A value of the biaxial strain in the (0001) plane is looked for at which the mean nearest-neighbour distance of Ti3Co3SiGe2 (P-6) lies within 0.002 Å of 2.405 Å. The calculations are done in VASP 6.6.1 with PBEsol. Runs are restricted to a fixed set of settings, namely -2, -1, 0, +1 and +2 %.

First, the calculation is run at 0 %, giving 2.397 Å. A value that is too low has been obtained. As stretching a crystal usually moves its atoms apart, the next run is made at +1 %. This run yields 2.406 Å. The result is close enough to the target, 2.405 Å, and no further runs are needed. In total, two runs were made.